The runs below seek the pressure at which Cu7Rh (P-6m2) has a mean nearest-neighbour distance of 2.3325 Å, within 0.0020 Å. All of them were carried out with PBEsol in GPAW. Runs can be carried out at 0, 2.5, 5, 7.5 and 10 GPa and at no other settings.

At 7.5 GPa, the starting point, the calculation yields 2.3223 Å. The value so far was too low, and since pressure usually brings the atoms closer together, the search moved to 5 GPa, which gave 2.3337 Å. This meets the target of 2.3325 Å within the tolerance, and the search stopped after two runs in total. Between the runs, exactly 2.3325 Å would correspond to about 5.26 GPa, as estimated by interpolation.